Calculations with MACE-MPA-0, run in MACE, can tell us at which biaxial strain in the (0001) plane the strain normal to the plane of Mg4TeSeS2 (P3m1) comes to −0.9 %, within a tolerance of 0.2 %. Only the following settings can be computed: -2, -1, +1 and +2 %.

Starting at −2 %, the calculation returns 1.8 %.
The value so far is too high. Since a crystal that is stretched in a plane usually gets thinner across it, the next setting to try is −1 %, on the side this points to. It gives 0.9 %.
The last two points, joined by a straight line, suggest about +1.0 %. So the next run is at +1 %, the nearest setting, with a result of −0.9 %.
That result lies within the tolerance, and the search ends here, after three runs.

A summary of all these runs, in the order in which they were made, is given in the table.

\begin{tabular}{lr}
\hline
strain (\%) & normal strain (\%) \\
\hline
-2 & 1.8 \\
-1 & 0.9 \\
1 & -0.9 \\
\hline
\end{tabular}